Here the search is over 10 crystals with the wurtzite structure for a band gap of 4.275 eV, allowing 0.200 eV. The calculations are done one at a time with PW91 in PySCF 2.15.1. The atomic positions and cell shapes were taken from a prior PBEsol relaxation. As a guide, the mean atomic mass of all candidates is listed here.

| candidate | mean atomic mass (u) |
|---|---|
| CdS | 72.23 |
| TaN | 97.48 |
| GaN | 41.87 |
| GaP | 50.35 |
| AlP | 28.98 |
| GeSn | 95.67 |
| BN | 12.41 |
| GaAs | 72.32 |
| AlAs | 50.95 |
| AlN | 20.49 |

For crystals with the wurtzite structure, earlier results show that those with a higher mean atomic mass mostly have a smaller band gap. That helps decide which candidate to try next. First up is GaP, and its band gap is 1.369 eV. That is too low, so the next candidate should have a lower mean atomic mass: BN, with 12.41 u. It gives 5.316 eV. The linear estimate from the last two results is a mean atomic mass of roughly 22.42 u. AlN, with 20.49 u, is the closest of those left, and its result is 4.315 eV. That is within tolerance, so this crystal is the answer to the search.